### Tuning CuI (zinc blende) to a set linear thermal expansion coefficient at 300 K through the pressure

Question: at which pressure does the linear thermal expansion coefficient at 300 K of CuI (zinc blende) reach 11.35 ×10⁻⁶/K, within 0.30 ×10⁻⁶/K? Calculations with PET-OMAD-S in UPET 0.3.1 answer it. Runs are available only at 0, 0.5, 1 and 2 GPa.

Starting at 0 GPa gives 13.06 ×10⁻⁶/K.

The first run used the setting at the end of the range, and its value was too high. Only settings on one side remain. The next run uses 0.5 GPa and gives 11.32 ×10⁻⁶/K.

That is close enough to 11.35 ×10⁻⁶/K. Search done after two runs.